We want to find, among 13 films with (11-20) faces, one with an electron affinity of 2.1 eV, give or take 0.1 eV. Candidates are calculated one after another with HSE06@PBE in GPAW. For the structures, we used geometries relaxed with PBE. Earlier calculations provide the band gap for every candidate, shown here.

| candidate | crystal structure | film | band gap (eV) |
|---|---|---|---|
| BaGeF6(11-20) | R-3m | 7.5 Å | 8.1 |
| Al2AsP(11-20) | R3m | 4.0 Å | 2.9 |
| Cd2TeSe(11-20) | R3m | 4.5 Å | 2.6 |
| Al2CS(11-20) | R3m | 8.7 Å | 1.4 |
| Cd3Hg3Te2Se4(11-20) | – | 7 Å, Se at the surface | 1.3 |
| MgCdSe2(11-20) | P3m1 | 8.6 Å | 2.9 |
| KBrO3(11-20) | R3m | 9.1 Å | 5.8 |
| Ca3Se2S(11-20) | P-6m2 | 10.2 Å | 3.1 |
| CaZn2As2(11-20) | P-3m1 | 8.4 Å | 1.5 |
| Zn2TeSe(11-20) | P3m1 | 8.4 Å | 2.6 |
| Al2InAs3(11-20) | P3m1 | 4.2 Å | 2.5 |
| RbClO3(11-20) | R3m | 9.1 Å | 6.5 |
| Ge2SnTeSe2(11-20) | P3m1 | 6.2 Å | 1.0 |

For films with (11-20) faces, previous results suggest that the electron affinity is usually smaller when the band gap is larger. This steers the search. Starting with MgCdSe2(11-20), the result is 3.8 eV. This is above the target, so we move to a crystal with a larger band gap, namely KBrO3(11-20) (5.8 eV), which gives 1.8 eV. The value falls short of the target, which points to a smaller band gap. The next candidate is Ca3Se2S(11-20), with 3.1 eV, giving 2.1 eV. This crystal is the one sought, which ends the search after three runs.